This search covers 14 crystals of four elements and looks for a band gap of 6.74 eV within 0.20 eV, using PBE0@PBE as implemented in GPAW 26.7.0 for one candidate after another. We did not relax the structures again here. They come from an earlier relaxation with PBE.

For every candidate we already know the mean atomic mass. It is listed below.

```json
[
  {"candidate": "KLiTa2O6", "structure": "Pmm2", "mean atomic mass (u)": 50.4},
  {"candidate": "K4ZnAsP", "structure": "R3m", "mean atomic mass (u)": 46.8},
  {"candidate": "Be3HgSeS3", "structure": "P3m1", "mean atomic mass (u)": 50.3},
  {"candidate": "KNaZn2F6", "structure": "Fm-3m", "mean atomic mass (u)": 30.7},
  {"candidate": "Pb10TeSeS8", "structure": "P-1", "mean atomic mass (u)": 126.8},
  {"candidate": "ZnCd2SeS2", "structure": "P3m1", "mean atomic mass (u)": 72.2},
  {"candidate": "SiGeSn2O8", "structure": "Cmm2", "mean atomic mass (u)": 38.8},
  {"candidate": "MgZnCd2Te4", "structure": "Cm", "mean atomic mass (u)": 103.1},
  {"candidate": "CsLaNF", "structure": "R3m", "mean atomic mass (u)": 76.2},
  {"candidate": "Hf2SiSnO8", "structure": "P-1", "mean atomic mass (u)": 52.6},
  {"candidate": "Al3GaIn2Sb6", "structure": "Cm", "mean atomic mass (u)": 92.6},
  {"candidate": "BaCdBiF", "structure": "P4/nmm", "mean atomic mass (u)": 119.4},
  {"candidate": "HfAlN2F", "structure": "P-6m2", "mean atomic mass (u)": 50.5},
  {"candidate": "K4Si9Sn3P12", "structure": "Pm", "mean atomic mass (u)": 40.6}
]
```

A useful guide for crystals of four elements: in earlier results, a higher mean atomic mass mostly came with a smaller band gap. We choose candidates with this in mind.

The first candidate is BaCdBiF. Its band gap comes out as 1.43 eV.

Too low. The next candidate is KNaZn2F6, with a lower mean atomic mass of 30.7 u, and it gives 6.75 eV.

That meets the target of 6.74 eV within the tolerance, and the search stops here.